**Effective electron mass of crystals that contain mercury: locating a target value**

Task: find, among 13 crystals that contain mercury, a crystal whose effective electron mass is 0.278 mₑ (tolerance 0.030 mₑ). Method: r2SCAN, program: GPAW 26.7.0, one candidate per run. Earlier calculations give the band gap for each candidate, as listed below.

| candidate | band gap (eV) |
|---|---|
| CsYHgSe3 (Cmcm) | 1.91 |
| Mg2Hg2SeS3 (P3m1) | 0.97 |
| ZnHgSe2 (P-4m2) | 0.41 |
| MgAg2HgAs2S6 (P1) | 1.82 |
| Cd2HgTe2S (Imm2) | 0.51 |
| Zn3Cd2HgS6 (P1) | 1.67 |
| Na2HgI4 (I-4) | 2.70 |
| Mg5Hg3SeS7 (P3m1) | 1.02 |
| Cd5HgSeS5 (Cm) | 1.11 |
| Be4HgTe5 (I-4) | 2.17 |
| K2Hg3Ge2S8 (C2) | 1.83 |
| Cs4Ni3HgF12 (R-3m) | 2.13 |
| Mg2Cd2HgSe5 (C2) | 1.50 |

Earlier results for crystals that contain mercury show that those with a larger band gap mostly have a larger effective electron mass. This guides the choice of the next candidate. The first candidate is Cs4Ni3HgF12. Its effective electron mass comes out at 0.715 mₑ. Since the value exceeds the target, we move to a smaller band gap and take Cd5HgSeS5, whose band gap is 1.11 eV. The result is 0.122 mₑ. Fitting a straight line to the last two results gives a band gap of roughly 1.38 eV. Of those left, Mg2Cd2HgSe5 (1.50 eV) is nearest, and its value is 0.147 mₑ. To raise the result, Zn3Cd2HgS6 is taken next, with a larger band gap of 1.67 eV. It gives 0.163 mₑ. Too low, so a larger band gap is chosen: CsYHgSe3, at 1.91 eV. Result: 0.274 mₑ. This is the crystal that was looked for. The search took five runs.